### Setting the volume per atom of Si3Ge3N8 (C2): a search over strain along [100] under uniaxial stress

Si3Ge3N8 (C2): the strain along [100] under uniaxial stress is sought at which the volume per atom equals 10.73 Å³ within 0.01 Å³. Runs use PBE in VASP. The available settings are limited to 0, +1.2, +2.4 and +3.6 %.

The search begins at 0 %, with a result of 10.65 Å³.

The result so far is too low, and stretching a crystal usually gives it more volume. This points to +1.2 %, which gives 10.71 Å³.

The step was in the right direction but too small. At +2.4 %, further along, the result is 10.78 Å³.

Settings +1.2 % and +2.4 % are neighbours, and the target 10.73 Å³ falls between their results. Both lie outside the tolerance, so no setting is accepted. +1.2 % comes closest, with 10.71 Å³. By linear interpolation the target corresponds to roughly +1.5 %.

The table gives every run in chronological order.

| strain (%) | volume per atom (Å³) |
|---|---|
| 0 | 10.65 |
| 1.2 | 10.71 |
| 2.4 | 10.78 |